The aim is to find, among 12 elemental crystals, one with a shear modulus of 62 GPa within 4 GPa. Candidates are calculated one at a time with PET-OMat-S in UPET 0.3.1. Earlier calculations give the mean nearest-neighbour distance of each candidate, listed below.

| candidate | structure | mean nearest-neighbour distance (Å) |
|---|---|---|
| Rb | fcc | 5.06 |
| Cr | bcc | 2.47 |
| Al | hcp | 2.82 |
| Pa | I4/mmm | 3.15 |
| Tc | fcc | 2.74 |
| Cu | hcp | 2.55 |
| Ge | fcc | 3.01 |
| Al | P6_3/mmc | 2.84 |
| Er | fcc | 3.50 |
| Ag | fcc | 2.93 |
| Mn | fcc | 2.51 |
| Ni | Fd-3m | 2.42 |

The choice is guided by earlier results for elemental crystals: in these, a larger mean nearest-neighbour distance mostly accompanies a lower shear modulus. The calculation for Al (P6_3/mmc), the first candidate, gives a shear modulus of 27 GPa. This is too low, so a crystal with a smaller mean nearest-neighbour distance is taken next: Ni, whose mean nearest-neighbour distance is 2.42 Å. It gives 78 GPa. A straight line through the last two results puts the target at a mean nearest-neighbour distance of about 2.55 Å. Of the candidates left, Cu comes nearest (2.55 Å), and it gives 48 GPa. As the value is below the target, Cr is tried next, having a smaller mean nearest-neighbour distance (2.47 Å). It yields 118 GPa. This is too high, so a crystal with a larger mean nearest-neighbour distance is taken next: Mn, whose mean nearest-neighbour distance is 2.51 Å. It gives 60 GPa. This lies within the tolerance of the target, and the crystal is the one looked for. The search ends after five runs.